The aim was a Debye temperature of 399.3 K for InN (wurtzite), within 20.0 K, by adjusting the share of In replaced by Al. All runs were MACE-MPA-0 calculations in MACE. I should mention that I'm limited to 0, 16.7, 66.7, 83.3 and 100 %, and runs at any other setting aren't possible.

Starting at 0 %, I obtained 369.0 K. The opening run took the setting at one limit of the range and fell short. Every remaining candidate therefore lay on one side, and 66.7 % came next, giving 634.5 K.

The runs at 0 % and 66.7 % lie on either side of the target. A run at 16.7 %, between the two, gave 410.8 K. That falls within the tolerance, so no further runs were needed.